The question here is at which biaxial strain in the (0001) plane the mean nearest-neighbour distance of MoS2 (P6_3/mmc) reaches 2.4201 Å, within 0.0010 Å. We'll answer it with vdW-DF-cx calculations in SIESTA 5.4.2. We can only run it at 0, +1.2, +2.4 and +3.6 %, so those are the settings to pick from.

The first run, at 0 %, gives 2.4113 Å.

So far the result is too low. The physics helps here: stretching a crystal usually moves its atoms apart. Following that, we pick +2.4 %, which comes out at 2.4289 Å.

A linear estimate based on the last two runs says about +1.2 %. The nearest setting we have is +1.2 %, giving 2.4198 Å.

So we're within the tolerance, and that ends the search.